Among 8 crystals of space group Cm, one with a bulk modulus of 117.29 GPa within 3.00 GPa is sought. SevenNet-0 calculations in SevenNet treat one candidate at a time. The table lists the volume per atom of every candidate, taken from earlier calculations.

| candidate | volume per atom (Å³) |
|---|---|
| NbAsP | 17.6 |
| Cd7HgS8 | 26.4 |
| V3MoO8 | 12.7 |
| Al2Ga3InAs4N2 | 19.5 |
| Ge11Sn | 24.8 |
| ScTa2GaO8 | 13.1 |
| AlGa7SbP7 | 21.7 |
| AlGa4P2N3 | 15.2 |

Among crystals of space group Cm, a larger volume per atom has mostly gone with a lower bulk modulus in earlier results. The choice of the next candidate relies on this, within crystals of space group Cm only. AlGa4P2N3 comes first and gives 74.95 GPa. This is too low, so a crystal with a smaller volume per atom is next: V3MoO8, with 12.7 Å³. It gives 116.95 GPa. This crystal is the one that was looked for. No further candidates are checked.